Which strain along [010] under uniaxial stress gives IrWO5 (Amm2) a density of 8.208 g/cm³? The tolerance is 0.010 g/cm³. Runs with r2SCAN in the unnamed plane-wave code settle this. Only the settings -2, -1, 0, +1 and +2 % are available for runs.

The first run, at −1 %, gives 8.380 g/cm³. The value so far is too high. It is known that stretching a crystal usually lowers its density. The next setting is chosen on the side this points to. That setting is 0 %. It gives 8.324 g/cm³. By a linear estimate, the target lies near +2.1 %. The next run uses +2 %, which is nearest. It gives 8.212 g/cm³. The result matches the target of 8.208 g/cm³ within the tolerance. The search stops after three runs.

The table below lists all runs in the order in which they were made.

| strain (%) | density (g/cm³) |
|---|---|
| −1 | 8.380 |
| 0 | 8.324 |
| 2 | 8.212 |